The task is to find, among 9 crystals of 5 elements, one whose minimum direct gap is 1.86 eV within 0.05 eV. Candidates are calculated one by one with vdW-DF-cx, using SIESTA.

For every candidate the volume per atom is already known from earlier calculations. The table below collects these values.

```
candidate     structure  volume per atom (Å³)
RbLaMgMoO6        F-43m                12.542
MgCdGeSnO6           R3                11.363
LaMgTlMoO6        F-43m                12.585
AlInCu2SeS3          P1                20.813
KLaMgMoO6         F-43m                12.271
Rb2Zr2Au2PN3       Fmm2                25.047
Rb2Ti2Au2PN3       Fmm2                23.596
NaLaMgMoO6        F-43m                12.025
LiScNbAlO6           Pm                12.348
```

In the search that follows, one guide is the trend seen earlier for crystals of 5 elements: where the volume per atom is larger, the minimum direct gap is mostly smaller. A first calculation, for Rb2Zr2Au2PN3, yields a minimum direct gap of 0.74 eV. Being too low, the value points to a smaller volume per atom. Accordingly, AlInCu2SeS3 (20.813 Å³) is calculated next, giving 0.75 eV. Since the value falls short of the target, the search moves to LaMgTlMoO6, whose volume per atom of 12.585 Å³ is smaller. Its result is 1.65 eV. The result lies below the target. The next candidate therefore has a smaller volume per atom, namely NaLaMgMoO6 at 12.025 Å³, and gives 1.86 eV. Here the target of 1.86 eV is met, and the crystal in question has been found after four runs.